The aim is to find the strain along [0001] under uniaxial stress at which ScAl2In3N6 (P3m1) has a band gap of 0.58 eV, within 0.02 eV. The runs were made with PBEsol in VASP. Calculations can be run only at the settings 0, +1.5, +3 and +4.5 %, so the answer has to be taken from among these values.

The first run, at +1.5 %, gives 0.69 eV.

The value is too high, but one run alone does not show the direction. A run at 0 % follows and gives 0.78 eV.

Drawing a straight line through the two latest points puts the target at roughly +3.3 %. At +3 %, the nearest available setting, the result is 0.58 eV.

This is within the tolerance of the target, so the search ends after three runs.